A density of 10.1 g/cm³, within 0.4 g/cm³, was sought for YFeNi4 (P-6m2) by varying the share of Ni replaced by Pt. All runs were performed with PBEsol in VASP. Results can be obtained at 0, 25, 50, 75 and 100 %, and at no other settings.

The calculation at 50 %, the first of the series, gave 11.9 g/cm³.

As the value was too high and the direction of change was not yet known, a second run was made at 100 %. It gave 14.9 g/cm³.

According to a straight line through the two latest results, the target lies at about 20 %. At 25 %, the nearest possible setting, 10.0 g/cm³ was obtained.

As this falls within the tolerance, no further settings were examined.

In the following table, each run is listed in the order of its execution.

```
share replaced (%)  density (g/cm³)
50                             11.9
100                            14.9
25                             10.0
```